For CuAuSb2 (P-3m1), I look for the thickness of a film with (10-10) faces at which the surface energy comes to 0.473 J/m², within 0.007 J/m², using PBEsol in Quantum ESPRESSO. The available runs cover 3.7, 7.4, 11.1 and 14.8 Å, with nothing in between.

The first run, at 14.8 Å, gives 0.546 J/m².

The first run was made at an extreme of the available settings, and the value obtained was too high. Only the settings on one side therefore remain, and 7.4 Å is taken next. It gives 0.472 J/m².

This lies within the tolerance, so I stop the search.